Determination of the strain along [100] under uniaxial stress that yields a prescribed volume per atom in GaAlAs2 (P-4m2)

At which strain along [100] under uniaxial stress does the volume per atom of GaAlAs2 (P-4m2) come to 22.853 Å³, within 0.010 Å³? This is determined below with GFN1-xTB in tblite 0.8.0. The settings considered here are restricted to -1, -0.5, 0, +0.5 and +1 %.

Starting at 0 %, the calculation gives 22.810 Å³. It is known that stretching a crystal usually gives it more volume. With the current value too low, the calculation was therefore repeated at +1 %, which yielded 22.902 Å³. A straight line through the last two runs reaches the target at about +0.47 %. The nearest available setting, +0.5 %, gives 22.856 Å³. The result is therefore sufficiently close to the target of 22.853 Å³, and no further runs were needed.